Wanted is the biaxial strain in its plane at which the mean nearest-neighbour distance of NbWTe2S2 (single layer) comes to 2.530 Å, give or take 0.001 Å. The answer comes from calculations with r2SCAN in GPAW. Runs are possible only at -1, -0.5, 0, +0.5 and +1 %.

The search begins at 0 %, which gives 2.527 Å. So far the value is too low. It is known that stretching a crystal usually moves its atoms apart. This points to +1 % as the next setting. The result is 2.533 Å.

By a straight line through the last two results, the target lies at about +0.50 %. The nearest setting available is +0.5 %. There the result is 2.530 Å. This lies within the tolerance. The search ends after three runs.

Below is every run from this search, earliest first.

```
strain (%),mean nearest-neighbour distance (Å)
0,2.527
1,2.533
0.5,2.530
```